To identify a crystal with a maximum gap near the Fermi level of 1.8 eV (tolerance 0.1 eV) among 13 point defects in crystals that contain oxygen, candidates were calculated sequentially with r2SCAN+D3(BJ) in VASP 6.6.1.

Values of change in volume per atom for each candidate, from earlier calculations, are listed below.

```
candidate,crystal structure,defect,change in volume (%)
PbO,P4/nmm,6.25% Ag,-0.2
CrO3,Ama2,12.5% Ta,0.8
SiGe3O8,C2/m,11.1% Ga,0.9
ZnSn7O8,Pmm2,12.5% N,-2.8
Bi2BrClO2,P4mm,"Pb-doped, cell of 24 atoms",0.5
InBrO,Pmmn,12.5% S,-0.8
MgSnO2,Pm,"In-doped, cell of 24 atoms",-0.3
ZrO2,CdI2 type,8.33% N,0.3
Mg3ZnO4,R-3m,16.7% Al,0.6
Mg3H4O5,P-3m1,"Bi-doped, cell of 48 atoms",8.0
NiO2,CdI2 type,"Pt-doped, cell of 27 atoms",2.7
NbCl3O,P-42_1m,12.5% N,0.0
Mg2H2O3,P-3m1,"F-doped, cell of 28 atoms",24.3
```

The selection uses a trend from earlier results for point defects in crystals that contain oxygen: where the change in volume per atom is larger, the maximum gap near the Fermi level is mostly larger.

Starting with F-doped Mg2H2O3, the result is 3.6 eV. Since the value is above the target, Bi-doped Mg3H4O5 is chosen next for its smaller change in volume per atom of 8.0 %. It yields 1.8 eV. The result matches the target, which identifies this crystal as the one sought and ends the search.